The question considered here is which pressure gives Ta (bcc) a Fermi velocity of 6.301 ×10⁵ m/s, to within 0.020 ×10⁵ m/s. It is answered with PBEsol calculations carried out in Quantum ESPRESSO 7.5. The set of settings at which calculations were possible is limited to 0, 4, 8 and 12 GPa.

Calculated at 0 GPa, the value is 6.162 ×10⁵ m/s. A value that is too low at an extreme setting leaves only one direction open. Accordingly, 8 GPa was examined next, and it gave 6.433 ×10⁵ m/s. A linear estimate from the last two runs places the target near 4.1 GPa. The closest setting that can be used is 4 GPa, and there the value is 6.302 ×10⁵ m/s. With this result inside the tolerance, the search is complete after three runs.

The following table gathers the runs described in this section, listed in the order in which they were performed.

```
pressure (GPa)  mean Fermi velocity (×10⁵ m/s)
0                                        6.162
8                                        6.433
4                                        6.302
```